# Electron affinity among films that contain oxygen

The aim is to identify, among 12 films that contain oxygen, a crystal with an electron affinity within 0.10 eV of 1.95 eV. The electron affinity is obtained with WC in Quantum ESPRESSO for a single candidate at a time. Structural relaxation preceded these calculations and was carried out with PBE. For each of the candidates, the band gap is already known from previous calculations and is shown below.

| candidate | crystal structure | film | band gap (eV) |
|---|---|---|---|
| Lu2O3(0001) | – | 12 Å, O at the surface | 3.8 |
| MgO(001) | rock salt | 17.0 Å | 3.7 |
| TiSiO4(100) | Cmmm | 12.6 Å | 1.3 |
| TiO2(100) | C2/m | 17.6 Å | 2.7 |
| Zr3Hf2O10(100) | – | 9 Å, Hf at the surface | 3.1 |
| Zr3Sn2O10(100) | – | 9 Å, Sn at the surface | 0.6 |
| Zr3Ti2O10(100) | – | 9 Å, Ti at the surface | 1.7 |
| Lu2SeO2(0001) | – | 12 Å, Se at the surface | 1.0 |
| AlPO4(001) | P2_1 | 13.5 Å | 4.5 |
| NaInO2(10-10) | R-3m | 5.7 Å | 0.7 |
| NaLuO2(001) | I4_1/amd | 10.1 Å | 3.0 |
| Y2Si2O7(110) | – | 11 Å, O at the surface | 4.2 |

Within films that contain oxygen, earlier calculations show that a smaller electron affinity mostly accompanies a larger band gap. Candidates are chosen with this in mind.

The search begins with Zr3Sn2O10(100). Its electron affinity is calculated to be 5.23 eV.

This is too high, so a crystal with a larger band gap is taken next: Zr3Hf2O10(100), whose band gap is 3.1 eV. It gives 2.00 eV.

The search thus ends with this crystal, whose value matches the target of 1.95 eV within the tolerance.